**Search over share of In replaced by Ag for a chosen lattice parameter a of In (I4/mmm)**

This search determined the share of In replaced by Ag at which the lattice parameter a of In (I4/mmm) equalled 3.245 Å within 0.030 Å, using PBE in VASP 6.6.1. At no setting other than 0, 25, 50, 75 and 100 % was a run possible.

The run at 0 % came first and gave 3.525 Å. The value from the first run was too high, and that run had already used a setting at the limit of the range. This left settings on one side only. The run with 25 % gave 3.248 Å. This was within the tolerance, and the search ended.